Using GLLB-SC in GPAW, I look for the strain along [0001] under uniaxial stress at which NaLiNb2O6 (R3) reaches an effective electron mass of 1.64 mₑ, within 0.01 mₑ. The crystal structures were relaxed beforehand with r2SCAN. I can run calculations only at the following settings: -2.4, -1.6, -0.8 and 0 %.

At -2.4 %, the result is 1.68 mₑ.

My first run used the setting at one end of the range, and its result came out too high. That leaves only settings on one side, so I ran -1.6 % next, which gives 1.64 mₑ. That is within the tolerance, so the search ends here.